Problem: find the biaxial strain in the (001) plane at which the mean nearest-neighbour distance of GaAl3N4 (P-43m) reaches 1.8967 Å within 0.0010 Å. The mean nearest-neighbour distance is calculated with PET-OMAD-S in UPET. Runs can be performed at -2, -1, 0, +1 and +2 %, and at no other setting.

At 0 % the calculation yields 1.9027 Å. The setting -1 % is chosen next, since the value so far is too high and stretching a crystal usually moves its atoms apart. The calculation at -1 % gives 1.8968 Å. The tolerance is met, and no further runs are needed. The search took two runs.